## Setting the lattice parameter a of ScAlN2 (P4/mmm) through the pressure

I search for the pressure that gives ScAlN2 (P4/mmm) a lattice parameter a of 3.056 Å, within 0.003 Å. The runs use PET-OMat-S in UPET 0.3.1. The available runs cover 0, 3, 6 and 9 GPa, with nothing in between.

I start at 0 GPa and get 3.064 Å. So far the value comes out too high. I choose 3 GPa next because pressure usually shortens the lattice parameters, and it gives 3.050 Å. Although 3.056 Å falls between the results for the neighbouring settings 0 GPa and 3 GPa, neither of them comes within the tolerance, so the search ends without a match. Of the two, 3 GPa comes closest with 3.050 Å, and interpolating linearly between them puts the target near 1.7 GPa.